Selecting from films that contain germanium by their ionisation energies

Among 15 films that contain germanium, we look for one whose ionisation energy comes to 5.55 eV, allowing 0.10 eV. The ionisation energy is obtained with SCAN in VASP, candidate by candidate. Relaxation of the crystal structures had been carried out with r2SCAN before the present calculations.

Each candidate has a band gap known from earlier calculations. These values appear in the following table.

\begin{tabular}{lrrr}
\hline
candidate & crystal structure & film & band gap (eV) \\
\hline
CdGeAs2(110) & I-42d & 8.6 Å & 0.74 \\
Al2SiGeO7(010) & Cm & 3.9 Å & 1.74 \\
Si3Ge(110) & Pmma & 6.9 Å, H-capped & 2.11 \\
Ge2SiN4(010) & P2\_1/m & 4.5 Å & 0.71 \\
Al2Ge2O7(001) & C2/c & 9.1 Å & 4.03 \\
GeSiC2(100) & P-4m2 & 11.0 Å, H-capped & 2.19 \\
SiGeO4(110) & C222\_1 & 15.0 Å & 4.95 \\
ZrSiGe2O8(100) & Cmmm & 9.3 Å & 1.41 \\
MgGeP2(110) & I-42d & 8.2 Å & 1.23 \\
Ge2SnN4(010) & P2\_1/m & 6.4 Å & 0.86 \\
MgGeO2(001) & Pnma & 5.0 Å & 3.30 \\
HfGeO4(10-10) & P6\_3mc & 5.2 Å & 1.49 \\
Si4GeSn(11-20) & P3m1 & 8.1 Å, H-capped & 1.42 \\
Ge2Sb2Te5(010) & Cm & 12.0 Å & 0.49 \\
GeO2(001) & P4\_12\_12 & 10.8 Å & 2.70 \\
\hline
\end{tabular}

Earlier results for films that contain germanium show that those with a larger band gap mostly have a higher ionisation energy. This trend guides the choice of candidates.

Calculated first, HfGeO4(10-10) has an ionisation energy of 5.92 eV. The result lies above the target. The next candidate therefore has a smaller band gap, namely MgGeP2(110) at 1.23 eV, and gives 5.60 eV. This crystal is the one sought, and the search ends after two runs.